This entry determines, by PBEsol calculations in Quantum ESPRESSO 7.5, the pressure at which NaSr2OsS6 (Fm-3m) attains a mean nearest-neighbour distance of 2.500 Å within 0.005 Å. Calculations can be done at 0, 1.5, 3 and 6 GPa and at no other settings.

The run at 6 GPa comes first and gives 2.487 Å. So far the result is too low. It is known that pressure usually brings the atoms closer together. This points me to 3 GPa, and that run gives 2.511 Å. I end the search without a match. Between 3 GPa and 6 GPa, two neighbouring settings, the result passes 2.500 Å, yet both fall outside the tolerance. Of the two, 3 GPa comes closest with 2.511 Å. Interpolating linearly, I place the target at about 4.4 GPa.